Our target is a minimum direct gap of 0.421 eV, within 0.100 eV, among 13 crystals that contain selenium. The minimum direct gap is calculated one crystal at a time with HSE06@PBE in GPAW 26.7.0. For the structures, we relied on a prior relaxation with LDA. Here are the candidates with their known mean atomic mass:

```
candidate,structure,mean atomic mass (u)
Ge2SeS,R3m,64
Zn4SeS3,P3m1,55
Rb2CdSe2O6,R-3m,49
Ge2SnTe2Se,P3m1,100
Mg2HgSeS2,Cm,65
Mg3ZnSe4,P4/mmm,57
Zn3SeS2,Imm2,57
MgZnSe2,P3m1,62
Na2H2SeO,Pm,24
ZnCdSe2,R3m,84
Pb2TeSe,R-3m,155
SiGeSe2S2,C2,54
BaSe,rock salt,108
```

Earlier results for crystals that contain selenium show that those with a higher mean atomic mass mostly have a smaller minimum direct gap. We use this to guide the choice. Starting with Na2H2SeO, we get 3.901 eV. That is too high, so next we take a crystal with a higher mean atomic mass: Ge2SnTe2Se, whose mean atomic mass is 100 u. It gives 0.458 eV. That is within the tolerance, so the search is over.